Shortest interatomic distance of Ge3N4 (P6_3/m) as a function of pressure, and where it meets the target

We want to know at which pressure the shortest interatomic distance of Ge3N4 (P6_3/m) comes to 1.838 Å, give or take 0.001 Å. The calculations were done with PBEsol in the unnamed plane-wave code. I should say that runs are possible at -2, -1, 0, 0.3, 0.7, 1.5, 3, 5 and 10 GPa and at nothing in between.

The first setting tried was 10 GPa, and it gave 1.808 Å. The value so far is too low. Since pressure usually brings the atoms closer together, the next setting belongs on the side that corrects this, so I tried 3 GPa, which gives 1.826 Å. A straight line through the last two runs reaches the target at about -1.67 GPa. The nearest setting available is -2 GPa, which gave 1.841 Å. A linear estimate from the last two runs gives about -1.00 GPa. The next run was therefore at -1 GPa, the nearest available setting, with a result of 1.838 Å. That meets the target within the tolerance, so there was no need to go further. In all, the search used four runs.

I have collected all of these runs in the table below, kept in the order in which they were made.

```
pressure (GPa)	shortest distance (Å)
10	1.808
3	1.826
-2	1.841
-1	1.838
```